The density of Sr2PdO3 (Immm) is to be brought to 5.691 g/cm³, within 0.020 g/cm³, by choosing the biaxial strain in the (001) plane. Each run is an r2SCAN calculation in VASP. Calculations can only be run at the following settings: 0, +1.2, +2.4 and +3.6 %.

At 0 % the result is 6.022 g/cm³. So far the result is too high, and stretching a crystal usually lowers its density. This points to +1.2 %, where we obtain 5.911 g/cm³.

Linearly, the target would lie at about +3.6 %. The closest setting available is +3.6 %. It gives 5.696 g/cm³. That is close enough to the target, so we stop here.